Calculations with PBEsol in FLEUR are run on 8 crystals that contain iridium, one after the other, until one has a net spin moment per atom of 0.15 μB within 0.02 μB. Structures were taken from an earlier relaxation with r2SCAN.

For each candidate, the density of states near the Fermi level from earlier calculations is shown in the table.

<table>
<tr><th>candidate</th><th>structure</th><th>DOS within 0.2 eV of the Fermi level (states/eV per atom)</th></tr>
<tr><td>AlCoCuIr</td><td>P3m1</td><td>0.93</td></tr>
<tr><td>CoNiCuIr</td><td>P3m1</td><td>1.07</td></tr>
<tr><td>Fe2IrSn</td><td>F-43m</td><td>0.61</td></tr>
<tr><td>Al4CoPtIr2</td><td>Cmmm</td><td>0.36</td></tr>
<tr><td>MnGa4Ir3</td><td>Im-3m</td><td>0.55</td></tr>
<tr><td>CoCuRhIr</td><td>P3m1</td><td>1.01</td></tr>
<tr><td>CoCuAgIr</td><td>P3m1</td><td>0.95</td></tr>
<tr><td>Ga4CoIr3</td><td>Im-3m</td><td>0.41</td></tr>
</table>

For crystals that contain iridium, a higher density of states near the Fermi level mostly goes with a larger net spin moment per atom. The choice of candidate follows this.

1. We start with Al4CoPtIr2, which gives 0.12 μB.
2. To bring the value up, a crystal with a higher density of states near the Fermi level is chosen. This is Ga4CoIr3 (0.41 states/eV per atom), which gives 0.06 μB.
3. Ga4CoIr3 did not follow the expected trend. Its result moved away from the target, so the density of states near the Fermi level does not explain everything. The search continues. To bring the value up, a crystal with a higher density of states near the Fermi level is chosen. This is MnGa4Ir3 (0.55 states/eV per atom), which gives 0.14 μB.

This meets the target of 0.15 μB. The search ends here.